The search is among 15 films with (100) faces. The target is a minimum direct gap of 4.638 eV, within 0.100 eV. Calculations are made singly, with PBE in the unnamed plane-wave code. The mean nearest-neighbour distance of each candidate is known from earlier calculations. The values are listed below.

| candidate | crystal structure | film | mean nearest-neighbour distance (Å) |
|---|---|---|---|
| AlIn2As2N(100) | Imm2 | 7.7 Å | 2.2899 |
| AuPS4(100) | I-4 | 16.4 Å | 2.1218 |
| SiO2(100) | rutile | 6.4 Å | 1.7377 |
| Ca4P2O(100) | I4/mmm | 11.3 Å | 2.5183 |
| B2Te5(100) | I4/m | 8.0 Å | 2.3469 |
| NbAlO4(100) | C2/m | 11.7 Å | 1.8711 |
| HfTiO4(100) | C2/m | 6.1 Å | 1.9121 |
| Y2ScInN4(100) | I-4m2 | 9.6 Å | 2.2715 |
| TaVO5(100) | Pmn2_1 | 7.5 Å | 1.7543 |
| CdSO4(100) | Pmn2_1 | 16.4 Å | 1.6215 |
| ZrHfO4(100) | P2_1 | 5.1 Å | 2.0082 |
| Sc4Se2SO3(100) | C2 | 4.4 Å | 2.1696 |
| GaIn2As2N(100) | Imm2 | 7.8 Å | 2.2037 |
| GaIn4Bi5(100) | I-4m2 | 4.8 Å | 2.8844 |
| Ag2S(100) | Cmcm | 6.9 Å | 2.4104 |

Earlier results are available for films with (100) faces. They show that those with a larger mean nearest-neighbour distance mostly have a smaller minimum direct gap, and the candidates are chosen accordingly.

The search begins with Ag2S(100). It gives 1.767 eV. The value is too low. The next candidate, SiO2(100), has a smaller mean nearest-neighbour distance (1.7377 Å). For it, 4.596 eV is obtained. This is the crystal that was looked for, and the search ends.